**Picking a crystal by mean nearest-neighbour distance from among crystals that contain scandium**

Let's find a crystal among 10 crystals that contain scandium whose mean nearest-neighbour distance is 2.13 Å, within 0.02 Å. We run the unnamed code with r2SCAN+rVV10 on one candidate at a time.

Here is the mean atomic mass of each candidate, known before the search starts.

\begin{tabular}{lr}
\hline
candidate & mean atomic mass (u) \\
\hline
La2ScInO6 (C2/m) & 53.4 \\
ScIn3C3 (P6\_3/mmc) & 60.8 \\
ScTl3C3 (P6\_3/mmc) & 99.2 \\
Sc3O (P6\_322) & 37.7 \\
ScB2N3 (P-6m2) & 18.1 \\
La2ScAlO6 (C2/m) & 44.6 \\
ScGa3C3 (P6\_3/mmc) & 41.5 \\
ScAl3C3 (P6\_3/mmc) & 23.1 \\
La2ScGaO6 (C2/m) & 48.8 \\
ScPO4 (I4\_1/amd) & 23.3 \\
\hline
\end{tabular}

Earlier results for crystals that contain scandium show that those with a higher mean atomic mass mostly have a larger mean nearest-neighbour distance, and we use this to guide the choice.

We start with ScPO4, and its mean nearest-neighbour distance comes out as 1.64 Å.

With the value below the target, ScIn3C3 is tried next for its higher mean atomic mass of 60.8 u. The result is 2.27 Å.

Linearly, the last two results point to a mean atomic mass near 52.5 u. The closest candidate still open is La2ScInO6 at 53.4 u, which gives 2.14 Å.

So this crystal is the one we wanted, and we are done.